### Finding a target effective hole mass within crystals of space group Cm that contain sulfur

Using PBE in VASP, I calculate the effective hole mass of 15 crystals of space group Cm that contain sulfur one at a time until one gives 0.15 mₑ within 0.03 mₑ.

For each candidate, the minimum direct gap is available from earlier calculations:

| candidate | minimum direct gap (eV) |
|---|---|
| Zr4SN4O | 2.0 |
| Ge2SnS3 | 1.2 |
| Cd6Te3Se2S | 0.3 |
| Pt2Sn2SeS7 | 1.1 |
| HgPb3Se2S2 | 1.1 |
| CdPbSeS | 1.6 |
| Zn3HgS4 | 1.1 |
| Na2Bi2TeS3 | 1.3 |
| ZrHf2SiS8 | 1.2 |
| Mg6Te5S | 2.0 |
| Y4S5O | 2.3 |
| Zn4Cd4Te7S | 0.5 |
| CuAg2TeS3I | 0.7 |
| Cd3SeS2 | 0.8 |
| Ge2Bi2Te3S2 | 0.7 |

I chose candidates with this in mind: among crystals of space group Cm that contain sulfur, earlier results show that the effective hole mass is mostly larger where the minimum direct gap is larger.

I start with Ge2SnS3, whose effective hole mass comes out at 0.48 mₑ. Too high, so next comes Ge2Bi2Te3S2 with a smaller minimum direct gap of 0.7 eV, giving 0.49 mₑ. The result for Ge2Bi2Te3S2 moved away from the target, against the rule of thumb, so the minimum direct gap is not all that counts. I continue the search. Since the value is above the target, I choose Cd6Te3Se2S, whose minimum direct gap is smaller at 0.3 eV. Its result is 0.14 mₑ. It matches the target of 0.15 mₑ, so the search ends with this crystal.